Finding a crystal with a chosen effective hole mass among crystals that contain aluminium

Out of 13 crystals that contain aluminium, we look for one with an effective hole mass of 2.97 mₑ, within 0.03 mₑ, and compute the effective hole mass one candidate at a time with PBE in Quantum ESPRESSO. We know the band gap of every candidate from earlier calculations. The table shows them.

| candidate | structure | band gap (eV) |
|---|---|---|
| Al6GaAs7 | R3m | 1.2 |
| Al2GaInP4 | P-4m2 | 1.6 |
| LuYAl2O6 | I-42m | 3.9 |
| Sc2AlN3 | Immm | 0.5 |
| AlGa5N6 | R3 | 2.1 |
| AlInAsP | Pm | 0.8 |
| Al5As4P | R3m | 1.4 |
| Al2GaIn2P5 | Cm | 1.4 |
| Al2Ga5InN8 | Cm | 1.6 |
| Al2GaInP4 | P-42m | 1.4 |
| NaLiAl2O4 | Pc | 4.1 |
| LaSc2AlN4 | P2/m | 0.4 |
| Al3As2P | I-4m2 | 1.5 |

We lean on a trend from earlier results. In crystals that contain aluminium, the ones with a larger band gap mostly show a larger effective hole mass, and that tells us where to look.

We try LuYAl2O6 first and find 1.07 mₑ.

That is too low, so we pick a crystal with a larger band gap: NaLiAl2O4, at 4.1 eV, which gives 2.96 mₑ.

That is the one we want, so we stop the search after two runs.